Among 13 crystals that contain cadmium, a crystal with a mean nearest-neighbour distance of 2.3160 Å within 0.0300 Å is sought. The candidates are calculated one after another with r2SCAN in VASP. For all candidates the mean atomic mass is available beforehand, as given below.

| candidate | structure | mean atomic mass (u) |
|---|---|---|
| MgCd4O5 | R-3m | 55 |
| GaCdPd10As2 | Pmmm | 100 |
| ZnCdTe2 | R-3m | 108 |
| Cd3BiAs2N | P-6m2 | 101 |
| CdPb3S4 | Pm-3m | 108 |
| Mg2ZnCd3O6 | Cm | 46 |
| Cd3HgSeS3 | P3m1 | 89 |
| CdHgSnSe3 | P3m1 | 111 |
| Cd2Hg2TeSeS2 | Amm2 | 112 |
| ScCd3 | P6_3/mmc | 96 |
| CdAs2 | Pna2_1 | 87 |
| CdHg3Te4 | R3m | 153 |
| CdSe | zinc blende | 96 |

Earlier results for crystals that contain cadmium show that those with a higher mean atomic mass mostly have a larger mean nearest-neighbour distance. This trend was used to guide the choice of candidates. For Mg2ZnCd3O6, the first crystal calculated, the mean nearest-neighbour distance comes out as 2.0254 Å. To raise the result, a crystal with a higher mean atomic mass is selected: Cd3HgSeS3 (89 u). Its calculation yields 2.5682 Å. This result is too high, so a crystal with a lower mean atomic mass is taken next: MgCd4O5, with a mean atomic mass of 55 u. It gives 2.2954 Å. The target of 2.3160 Å is reached within the tolerance, and the search was completed after three runs with this crystal.